The share of Sb replaced by As at which the lattice parameter a of ScSbTe2Se (single layer) reaches 4.01 Å, within 0.01 Å, is determined from calculations with PBE in GPAW. Runs are possible at 0, 33.3, 66.7 and 100 % only, and no other settings were considered.

Starting at 66.7 %, the calculation yields 4.06 Å.
With the value too high and the direction of change not yet known, a second setting, 100 %, is tried. This gives 4.01 Å.
This result meets the target within the tolerance. The search was accordingly concluded, two runs having been made in all.